Calculations with PBE in Quantum ESPRESSO 7.5 were used to find the pressure at which the density of Al2O3 (R-3c) is 3.910 g/cm³, within 0.006 g/cm³. There are no runs outside 0, 2, 4 and 8 GPa, so intermediate settings cannot be checked.

Starting at 0 GPa gives 3.846 g/cm³. The last value is too low, and pressure raises the density. The next setting is therefore 4 GPa, with a result of 3.912 g/cm³. That is within the tolerance of the target, so the search stops here after two runs. Interpolated between the runs, 3.910 g/cm³ exactly corresponds to about 3.88 GPa.